# Which of the crystals of two elements reaches the wanted maximum zone-centre phonon frequency without LO shift

Which of 9 crystals of two elements has a maximum zone-centre phonon frequency without LO shift of 526 cm⁻¹, within 10 cm⁻¹? The maximum zone-centre phonon frequency without LO shift is calculated with PBE+D3(BJ)-ATM in the unnamed plane-wave code, one candidate at a time. The mean nearest-neighbour distance of each candidate is known from earlier calculations:

| candidate | mean nearest-neighbour distance (Å) |
|---|---|
| GeO2 (rutile) | 1.89 |
| AlN (P6_3/mmc) | 1.90 |
| As2O3 (P-3m1) | 2.14 |
| La2O3 (P-3m1) | 2.43 |
| TiO2 (P4_2/mnm) | 1.95 |
| Sb2O3 (P-3m1) | 2.27 |
| AlN (zinc blende) | 1.89 |
| GaN (wurtzite) | 1.96 |
| SiO2 (P3_121) | 1.62 |

In crystals of two elements, as earlier results show, the maximum zone-centre phonon frequency without LO shift mostly falls as the mean nearest-neighbour distance rises: a larger mean nearest-neighbour distance goes with a lower maximum zone-centre phonon frequency without LO shift. This guides the search.

The first candidate is TiO2. Its maximum zone-centre phonon frequency without LO shift comes out as 790 cm⁻¹.

Too high. The search moves to a larger mean nearest-neighbour distance and takes Sb2O3 (2.27 Å). Its result is 435 cm⁻¹.

By a linear estimate from the last two results, the target lies near a mean nearest-neighbour distance of 2.19 Å. The closest candidate left is As2O3 (2.14 Å). It gives 475 cm⁻¹.

A straight line through the last two results reaches the target at a mean nearest-neighbour distance near 1.97 Å. Next is GaN (wurtzite), closest at 1.96 Å, which gives 672 cm⁻¹.

Given the rule of the search and the results of four runs, the wanted mean nearest-neighbour distance should be between 1.96 Å and 2.14 Å. No candidate that has not yet been tried has a value in that span, so the search ends without a match. The best result was 475 cm⁻¹, for As2O3.